We look for the biaxial strain in the (001) plane that gives Y2C3N6 (C2/m) a band gap of 2.237 eV, within 0.010 eV. Each run is a PBEsol calculation in SIESTA. Runs were possible at a fixed set of settings only. These were -2.4, -1.2, 0, +1.2 and +2.4 %.

We start at 0 %. The result is 2.258 eV.

The result is above the target. We need a second point to learn the direction. At +1.2 %, we get 2.299 eV.

The value moved away from the target. The next run is at -2.4 %, in the other direction. The result is 2.156 eV.

The target lies between the results at -2.4 % and 0 %. So we try -1.2 %, which lies in between. It gives 2.210 eV.

The best the search can offer is 0 %, with 2.258 eV. It is not within the tolerance. The target of 2.237 eV lies between the results for the neighbouring settings -1.2 % and 0 %. On a straight line between those results, it would be reached at about -0.5 %.